## Searching films that contain lithium for a chosen electron affinity

Here the question is which of 14 films that contain lithium reaches an electron affinity of 0.98 eV, within 0.20 eV. We answer it by calculating one candidate after another with PBE in CP2K 2026.2. The crystal structures rest on a relaxation with PBEsol, carried out before the present calculations.

Earlier calculations give the band gap of each candidate, as the table below lists.

```
candidate          crystal structure                     film  band gap (eV)
LiVF4(110)                    I4_1/a                    6.9 Å            1.0
LiF(110)                   rock salt                    9.9 Å            6.3
LiScTe4(001)                  P2_1/c                   10.4 Å            0.5
LiCuS2(100)                     Pnnm                    8.8 Å            0.7
Li2NbBiO6(11-20)                 R-3                   10.4 Å            1.0
Li3P(10-10)                 P6_3/mmc                    3.6 Å            0.9
CaLi4MgSi2(11-20)                R3m                    6.7 Å            0.2
RbLiF2(001)                     C2/c                   11.6 Å            5.2
RbNaLi2O2(100)                Pmn2_1                    6.9 Å            1.5
LiNbO3(11-20)                    R-3                   10.4 Å            3.8
LiAgCl2(10-10)                  R-3m                    5.4 Å            2.6
LiCo2AgO4(010)                  C2/m                    5.7 Å            0.2
LiAsSe2(110)                    C2/m                   16.2 Å            0.3
LiMgN(101)                         –  12 Å, Li at the surface            1.3
```

For films that contain lithium, earlier results link a larger band gap to a smaller electron affinity in most cases, and the search relies on this link. We begin with LiCuS2(100) and obtain 5.21 eV. Too high, so we pick a crystal with a larger band gap. The choice is RbLiF2(001), at 5.2 eV, which gives 0.79 eV. This matches the target of 0.98 eV, and the search stops after two runs.